Candidates are taken from 12 films with (11-20) faces that contain phosphorus and calculated one by one with VASP 6.6.1 at the HSE03 level, until one has an electron affinity within 0.050 eV of 3.907 eV. All structures had been relaxed beforehand using PBE. Earlier calculations give the following band gap for each candidate.

```
candidate,crystal structure,film,band gap (eV)
AlGa2SbP2(11-20),P3m1,8.1 Å,1.4
Al2In2P3N(11-20),–,"8 Å, N at the surface",1.4
Al5As2P3(11-20),R3m,5.9 Å,0.8
B2SbP(11-20),P3m1,3.5 Å,1.3
Al2In2SbP3(11-20),–,"8 Å, Sb at the surface",1.8
Ga4As3P(11-20),R3m,10.1 Å,1.3
AlInP2(11-20),–,"8 Å, P at the surface",2.0
In2PN(11-20),P3m1,9.7 Å,0.6
In2AsP(11-20),P3m1,8.6 Å,1.7
Al2AsP(11-20),R3m,7.9 Å,1.8
Al2In2AsP3(11-20),–,"8 Å, As at the surface",1.9
Al5As4P(11-20),R3m,6.0 Å,0.8
```

The choice of the next candidate follows a trend seen in earlier results for films with (11-20) faces that contain phosphorus: a larger band gap mostly comes with a smaller electron affinity. Al2AsP(11-20) is calculated first. Result: 4.125 eV. The value is too high. AlInP2(11-20), whose band gap is larger at 2.0 eV, is calculated next and gives 3.857 eV. This is the crystal being searched for, and the search ends.